## Search over biaxial strain in the (0001) plane for a given mean nearest-neighbour distance in CdAs2O6 (P-31m)

PET-MAD-S 1.6+D3(BJ) calculations in UPET 0.3.1 are used to find at which biaxial strain in the (0001) plane the mean nearest-neighbour distance of CdAs2O6 (P-31m) equals 1.872 Å, within 0.001 Å. The accessible settings are limited to -1.5, -0.75, 0, +0.75 and +1.5 %, and no intermediate values can be run.

Starting at +1.5 %, the result is 1.897 Å. At this stage the value is too high. Given that stretching a crystal usually moves its atoms apart, 0 % is the setting to try next, and it gives 1.884 Å. From a linear estimate through the last two runs, the target lies near -1.38 %. The run at -1.5 %, the closest available, gives 1.872 Å. Here the result falls within the tolerance, which concludes the search.